This section finds the pressure that gives AlN (wurtzite) a band gap of 4.42 eV, within 0.02 eV. All runs used PBE as implemented in CP2K 2026.2. Only 0, 2, 4 and 8 GPa are available as settings for the runs.

Starting at 4 GPa, we obtain 4.26 eV. This is too low. To find the direction, we made a second run at 2 GPa, which gives 4.18 eV.

A straight line through the last two runs reaches the target at about 8.0 GPa. The nearest available setting is 8 GPa, which gives 4.42 eV. This meets the target within the tolerance. The search required three runs.

The table summarizes the runs described above in chronological order.

```
pressure (GPa),band gap (eV)
4,4.26
2,4.18
8,4.42
```